Finding the pressure that gives GaP (wurtzite) the wanted lattice parameter c

At which pressure does the lattice parameter c of GaP (wurtzite) reach 6.2837 Å, within 0.0020 Å? We answer this with PBEsol calculations in the unnamed plane-wave code. The workflow accepts only 0, 0.5, 1, 1.5 and 2 GPa as settings, so the answer has to come from this list.

We start at 0 GPa and get 6.3186 Å. With the value too high, we turn to 1 GPa, because pressure usually shortens the lattice parameters. This run gives 6.2955 Å. A straight line through the last two points meets the target at roughly 1.51 GPa. At 1.5 GPa, the nearest setting, we get 6.2844 Å. With this result inside the tolerance, the search is complete.